The volume per atom of Ta2Nb4AsP5 (Imm2) as a function of biaxial strain in the (001) plane

Target: a volume per atom of 15.911 Å³ for Ta2Nb4AsP5 (Imm2), within 0.020 Å³. Setting: biaxial strain in the (001) plane. Method: PET-OMAD-S in UPET 0.3.1. Calculations are available only at -1.5, -0.75, 0, +0.75 and +1.5 %.

At 0 %, the result is 15.800 Å³. The current result is too low. It is known that stretching a crystal usually gives it more volume. The search therefore moves to +1.5 %, which gives 16.043 Å³. A linear estimate from the last two runs gives about +0.69 %. We run at +0.75 %, the closest setting, and obtain 15.920 Å³. The result lies within the tolerance. The search ends after three runs.